## Finding a crystal with a set bulk modulus among crystals of three elements

Among 10 crystals of three elements, I am looking for one with a bulk modulus of 50.6 GPa, within 1.0 GPa. I calculate the bulk modulus one candidate at a time with rev-vdW-DF2 in Quantum ESPRESSO 7.5. Earlier calculations already provide the volume per atom of each candidate. I list these values here.

```
candidate	structure	volume per atom (Å³)
GePbC2	P-6m2	18.223
AlBN2	Cm	9.096
HgGeSe	P3m1	25.821
W3Se5S	Cm	20.249
SnPb3O6	R3	16.704
HfSeS	P3m1	23.506
P2Te2Se	R-3m	24.393
KCdF3	cubic perovskite	17.279
ZrSeS	P2/m	23.960
Ge2TeS	R3m	23.762
```

Earlier results for crystals of three elements show that those with a larger volume per atom mostly have a lower bulk modulus, and I used this to guide my choice.

First I calculated AlBN2, and the bulk modulus is 215.0 GPa. The value is above the target. I therefore chose P2Te2Se, with its larger volume per atom of 24.393 Å³, and got 39.7 GPa. A straight line through the last two results puts the target at a volume per atom of about 23.442 Å³. Of the remaining candidates, HfSeS comes nearest (23.506 Å³), and it gives 37.5 GPa. For HfSeS the value moved the wrong way, contrary to what the rule of thumb suggests. So the volume per atom does not decide everything, and I carry on. Since the result is too low, I moved to W3Se5S, whose volume per atom is smaller at 20.249 Å³. The result is 50.7 GPa. This crystal is the one that matches the target of 50.6 GPa, so the search is complete.